### ScInN2 (R-3m): setting the band gap by biaxial strain in the (10-10) plane

The task for ScInN2 (R-3m) is to find the biaxial strain in the (10-10) plane that brings its band gap to 1.634 eV, within 0.010 eV, using PBEsol calculations in GPAW 26.7.0. We can run at 0, +1, +2 and +3 %, with nothing in between.

At 0 %, the first calculation returns 1.829 eV.

With the starting run at the edge of the range and its value too high, all remaining candidates lie on one side. Result for +2 %: 1.637 eV.

Close enough to 1.634 eV. Done after two runs.